**Finding the biaxial strain in the (100) plane at which TaNbV2O8 (C2/m) reaches a target maximum atomic spin moment**

For TaNbV2O8 (C2/m), the aim is to find the biaxial strain in the (100) plane at which the maximum atomic spin moment comes to 1.286 μB, within 0.010 μB, using LDA calculations in VASP 6.6.1. Within this work, runs are possible at -3, -1.5, 0, +1.5 and +3 % and at no other settings.

With -1.5 % as the first setting, the result is 1.371 μB. Since the value is too high and one run alone cannot show the direction, a second run follows at +1.5 %, giving 1.494 μB.

From a straight line through the last two points, about -3.6 % should reach the target. Running at the nearest setting, -3 %, gives 1.282 μB. With this value inside the tolerance, the search is complete after three runs.

For reference, every run discussed in this section is collected in the following table in chronological order.

```json
[
  {"strain (%)": -1.5, "max. spin moment of an atom (μB)": 1.371},
  {"strain (%)": 1.5, "max. spin moment of an atom (μB)": 1.494},
  {"strain (%)": -3, "max. spin moment of an atom (μB)": 1.282}
]
```